### Searching crystals of three elements for a wanted effective electron mass

This entry follows a search through 12 crystals of three elements for an effective electron mass of 0.289 mₑ, within 0.020 mₑ. Each candidate is calculated in turn with PBE+D3(BJ), using GPAW. All geometries were relaxed with PBEsol first, and the values here were calculated on those. From earlier calculations, the candidates have the following values of minimum direct gap:

```
candidate,structure,minimum direct gap (eV)
ZnCd3Se4,P3m1,0.7
Si3Ge3N8,P-6,3.3
ZnGa2Se4,I-4,1.6
MgPbS2,Pmmn,1.5
Si4PbC5,P3m1,1.1
AlGaSe3,Cm,1.0
AlNO4,P3_221,5.7
Mg2HgTe3,P3m1,0.7
Zn2TeSe,P3m1,0.6
LiAlS2,Pmmm,0.7
GaIn3P4,Pmm2,0.8
AlSbO4,P3_221,2.8
```

In earlier results for crystals of three elements, the ones with a larger minimum direct gap have mostly had a larger effective electron mass too. We use this to pick the next candidate.

First up is Zn2TeSe. Its effective electron mass comes out at 0.099 mₑ. The result is below the target, so the next candidate should have a larger minimum direct gap. MgPbS2, with 1.5 eV, comes out at 0.277 mₑ. This is the crystal the search was after, found after two runs.